### Determination of the pressure at which Ga2In2AsN3 (P3m1) attains a specified mean nearest-neighbour distance

A value of the pressure is sought for which Ga2In2AsN3 (P3m1) has a mean nearest-neighbour distance of 2.0675 Å, within 0.0008 Å. The mean nearest-neighbour distance is calculated with r2SCAN+D3(BJ) using the unnamed code. Runs are limited to the following settings: 0, 1, 2, 3 and 4 GPa.

The first run, at 4 GPa, gives 2.0601 Å.
Because pressure usually brings the atoms closer together, a value that is too low indicates on which side the search should continue. Accordingly, 2 GPa is tried next, and 2.0678 Å is obtained.
The target of 2.0675 Å is thus reached within the tolerance, and the search ends here.